The aim of this search is a mean nearest-neighbour distance of 2.1455 Å within 0.0300 Å among 16 crystals of space group Cmmm. The mean nearest-neighbour distance of each candidate was calculated individually with revPBE in SIESTA. The mean atomic mass of each candidate is already known and is listed in the following table.

| candidate | mean atomic mass (u) |
|---|---|
| ZrGeO4 | 38.0 |
| MgZnF4 | 27.6 |
| TaWO4 | 71.5 |
| ZrSiGe2O8 | 32.7 |
| HfGeO4 | 52.5 |
| GeSnO4 | 42.6 |
| WMo | 139.9 |
| Al8Cu6IrRu | 55.7 |
| VWO4 | 49.8 |
| ZrSi | 59.7 |
| TiMo | 71.9 |
| NbWO4 | 56.8 |
| HfTi3N4 | 47.3 |
| Ti2SnPb3O9 | 65.3 |
| HfSnO4 | 60.2 |
| FeNiF4 | 31.8 |

Among crystals of space group Cmmm, a higher mean atomic mass has mostly gone with a larger mean nearest-neighbour distance in earlier results, and I chose candidates accordingly.

1. For the first candidate, WMo, the calculation gives 2.7568 Å.
2. Since the result exceeds the target, the next candidate has a lower mean atomic mass. I took TiMo (71.9 u) and obtained 2.6972 Å.
3. To bring the result down, I turned to FeNiF4, which has a lower mean atomic mass of 31.8 u. Its result is 2.0499 Å.
4. The last two results, joined by a straight line, point to a mean atomic mass of about 37.7 u. Among those left, ZrGeO4 is closest, at 38.0 u. It yields 1.9909 Å.
5. The result of ZrGeO4 departs from the expected trend and moves away from the target, so more than the mean atomic mass is involved. The search went on. To raise the result, I turned to VWO4, which has a higher mean atomic mass of 49.8 u. Its result is 1.9767 Å.
6. The result for VWO4 moved away from the target, contrary to the rule of thumb, so the mean atomic mass is clearly not the only factor. I continued the search from here. Since the result falls short of the target, the next candidate has a higher mean atomic mass. I took Ti2SnPb3O9 (65.3 u) and obtained 2.1339 Å.

The search therefore ends here, with this crystal as the one sought.